**Finding the pressure that gives Zr3HfS8 (P-4m2) a target density**

The target here is a density of 4.92 g/cm³ for Zr3HfS8 (P-4m2), accepted within 0.01 g/cm³. Runs at different values of the pressure are calculated with PBEsol in VASP 6.6.1 until one meets it. Runs are available only at the following settings: 0, 1.5, 3 and 6 GPa.

Starting at 1.5 GPa, the calculation returns 4.99 g/cm³. The current result is too high. Since pressure raises the density, the next setting is chosen on the side that corrects this, which is 0 GPa. It gives 4.92 g/cm³. The search is complete after two runs, because this value is within the tolerance.